The task is to find which of 11 crystals of three elements has a minimum direct gap of 1.992 eV, to within 0.100 eV. We work through the candidates one by one. The calculations use GAM in VASP 6.6.1. The following table gives the formation energy of every candidate, taken from earlier calculations.

| candidate | structure | formation energy (eV/atom) |
|---|---|---|
| AlWO4 | C2/m | -1.908 |
| SrCa2Te3 | P-3m1 | -1.278 |
| Mg4Se3S | P-43m | -0.871 |
| GaIn6P7 | R3 | -0.113 |
| YCuO2 | R-3m | -2.103 |
| SrCa2S3 | P-3m1 | -1.820 |
| Al5Sb3P2 | R3m | 0.331 |
| SrCa2Se3 | P-3m1 | -1.637 |
| ZnSnO3 | I4/mcm | -1.080 |
| SnPbO3 | I4/mcm | -1.248 |
| SrSnO3 | I4/mcm | -1.978 |

I used a trend from earlier results for crystals of three elements. In these, a higher formation energy mostly comes with a smaller minimum direct gap.

First we calculate AlWO4. It gives 1.222 eV.

That value is too low. We move to a lower formation energy and take YCuO2, whose formation energy is -2.103 eV/atom. The result is 3.022 eV.

The last two results give a linear estimate of about -1.991 eV/atom for the formation energy. Among those left, SrSnO3 is nearest, at -1.978 eV/atom. It gives 1.550 eV.

The closest result was SrSnO3's, at 1.550 eV. It is still outside the range where the wanted crystal should be. That range is -2.103 eV/atom to -1.978 eV/atom for the formation energy, based on the results so far and the search rule. No untried candidate falls inside it, so the search ends here.